To find the biaxial strain in the (001) plane at which SnSiO4 (Cmmm) has a minimum optical phonon frequency of 151.7 cm⁻¹, within 0.5 cm⁻¹, a series of PBE calculations was run in VASP. Only the settings 0, +0.8, +1.6 and +2.4 % were available for the runs.

The search begins at +0.8 %, with a result of 145.5 cm⁻¹. The value is below the target. Since one run alone does not indicate the direction, a second calculation follows at +2.4 %, yielding 151.9 cm⁻¹. This is within the tolerance of the target, so the search ends here.